## Matching a wanted effective electron mass within crystals of space group R-3m

Among 13 crystals of space group R-3m, one with an effective electron mass of 0.311 mₑ, within 0.030 mₑ, is sought. Calculations use PBE+D3 in CP2K 2026.2, for one candidate at a time. The table below gives the minimum direct gap of every candidate. These values come from earlier calculations.

```
candidate  minimum direct gap (eV)
MgAl2N2                      1.678
LiAgH2                       1.013
NaAgF2                       1.682
SrCaI2F2                     3.961
SrPbI2F2                     3.104
K4HgAs2                      0.857
K4CdAs2                      0.767
Al4C3                        2.070
MgGa2N2                      1.494
LiSbSe2                      0.601
LiSbTe2                      0.528
Cs2ClF                       4.834
LiSbS2                       0.994
```

Among crystals of space group R-3m, earlier results link a larger minimum direct gap to a larger effective electron mass in most cases. This guides the search.

We start with K4CdAs2. The calculated effective electron mass is 0.233 mₑ. This is too low. So a crystal with a larger minimum direct gap is next: LiAgH2, with a minimum direct gap of 1.013 eV. It gives 0.166 mₑ. This result goes the wrong way. By the rule of thumb, LiAgH2 should have come closer. Clearly the minimum direct gap is not the only factor. The search continues. Since the result is too low, MgGa2N2 comes next. Its minimum direct gap of 1.494 eV is larger. The calculation gives 0.160 mₑ. The calculation for MgGa2N2 moved away from the target. So the rule based on the minimum direct gap does not always hold. The search proceeds. Since the result is too low, NaAgF2 comes next. Its minimum direct gap of 1.682 eV is larger. The calculation gives 0.552 mₑ. The result is too high. We turn to a smaller minimum direct gap and choose MgAl2N2 (1.678 eV). It yields 0.295 mₑ. This is the crystal that was sought.